The question was which of 9 crystals of three elements had a shear modulus of 36.09 GPa, within 7.00 GPa. We calculated the shear modulus one candidate at a time, with r2SCAN in VASP. From earlier calculations we already had the mean nearest-neighbour distance of each candidate, listed below.

| candidate | structure | mean nearest-neighbour distance (Å) |
|---|---|---|
| Sr3SnO | Pm-3m | 2.7898 |
| BeSnP2 | I-42d | 2.2777 |
| CdPbP2 | I-42d | 2.5897 |
| YNiSb | half-Heusler | 2.7422 |
| HfTiC2 | P4/mmm | 2.2452 |
| TlAgTe | Pnma | 2.9975 |
| K2PdCl4 | P4/mmm | 2.5785 |
| TiNbN2 | Pmm2 | 2.1784 |
| GaIn3N4 | Cm | 2.0435 |

Earlier results for crystals of three elements showed that those with a larger mean nearest-neighbour distance mostly had a lower shear modulus. We used that to guide the choice.

Our first calculation was for YNiSb and gave a shear modulus of 60.87 GPa.

Since the result was above the target, we moved to a larger mean nearest-neighbour distance and took Sr3SnO (2.7898 Å), which gave 39.86 GPa.

So this was the crystal we had been looking for.